Using SCAN in GPAW 26.7.0, I looked for the strain along [001] under uniaxial stress that brings the mean nearest-neighbour distance of Si (diamond) to 2.356 Å, to within 0.001 Å. I should say that runs are possible at -1.6, -0.8, 0, +0.8 and +1.6 % and at nothing in between.

The first run, at 0 %, gave 2.353 Å. The value so far is too low. Since stretching a crystal usually moves its atoms apart, the next setting belongs on the side that corrects this, so I tried +1.6 %, which gives 2.359 Å. The linear estimate from the two latest runs is about +0.80 %. At +0.8 %, the nearest setting available, the result was 2.356 Å. That meets the target within the tolerance, so there was no need to go further. In all, the search used three runs.

The table below lists every run from the steps above, in the order they were done.

<table>
<tr><th>strain (%)</th><th>mean nearest-neighbour distance (Å)</th></tr>
<tr><td>0</td><td>2.353</td></tr>
<tr><td>1.6</td><td>2.359</td></tr>
<tr><td>0.8</td><td>2.356</td></tr>
</table>